**Control of mean nearest-neighbour distance in Na6ZnSn2 (C2/m) by biaxial strain in the (010) plane**

In this example, runs with r2SCAN in VASP 6.6.1 are made at different settings of biaxial strain in the (010) plane until the mean nearest-neighbour distance of Na6ZnSn2 (C2/m) lies within 0.001 Å of 2.961 Å. Only the settings -2.4, -1.6, -0.8 and 0 % can be computed.

Starting at 0 %, the calculation gives 2.963 Å. The current value is too high, and stretching a crystal usually moves its atoms apart. Accordingly, -1.6 % is chosen next. It gives 2.942 Å.

The target lies between the results at -1.6 % and 0 %, so the next run is at -0.8 %, between the two. It gives 2.961 Å. This is within the tolerance, so the search ends.